The aim is to find, by calculation with mBEEF in VASP 6.6.1, the pressure for which the lattice parameter a of Sn3Te2Se (I4/mmm) equals 4.380 Å within 0.006 Å. Calculations are available at 0, 1, 2, 3 and 4 GPa and at no other settings.

The search opens with a run at 2 GPa, which gives 4.346 Å. It is known that pressure usually shortens the lattice parameters. Given a value that is too low, the search turns to 1 GPa, where the result is 4.378 Å. This lies within the tolerance of the target, and the search ends after two runs.